### Search over pressure for a target minimum direct gap of ScInO3 (R3c)

Goal: a minimum direct gap of 3.11 eV (tolerance 0.02 eV) for ScInO3 (R3c), by adjusting the pressure. Method: LDA in CP2K. The crystal structures were relaxed beforehand with PBEsol. I can only run calculations at the following settings: 0, 5, 10, 15 and 20 GPa.

At 15 GPa, the first result was 3.16 eV.

The value is above the target. To find the direction, I tried 10 GPa, which gave 3.04 eV. I found no setting that gives 3.11 eV within the tolerance. The settings 10 GPa and 15 GPa are adjacent, and their results lie on either side of the target without reaching it. Of the two, 15 GPa comes closest with 3.16 eV. Interpolating linearly, the target would be reached at about 12.9 GPa.